# Pressure as a control parameter for the lattice parameter a of Ti2AlMoC2 (P6_3mc)

The target is a lattice parameter a of 3.052 Å for Ti2AlMoC2 (P6_3mc), within 0.002 Å. The corresponding pressure is located by a sequence of PBE calculations in VASP. Only the settings 0, 2.5, 5 and 7.5 GPa are accessible to the calculations.

A first calculation at 7.5 GPa gives 3.014 Å.

The current value is too low. It is known that pressure usually shortens the lattice parameters. The search therefore moves to 5 GPa, which yields 3.026 Å.

From a linear estimate based on the last two runs, the target lies at about −0.4 GPa. The next run is therefore made at 0 GPa, the nearest available setting, and gives 3.052 Å.

This run satisfies the target of 3.052 Å: 0 GPa gives 3.052 Å. The search required three runs.